**Determination of the share of Ag replaced by Au that sets the Poisson's ratio of Ag (fcc)**

The aim is to find the share of Ag replaced by Au at which Ag (fcc) has a Poisson's ratio of 0.4425, within 0.0040. The Poisson's ratio is calculated with r2SCAN in the unnamed code. The available settings are restricted to 0, 25, 50, 75 and 100 %.

Run 1 is made at 75 %. Result: 0.4195.

Below target. To find the direction, the next run is made at 100 %, which gives 0.4421. This is within the tolerance of the target, and the search stops after two runs.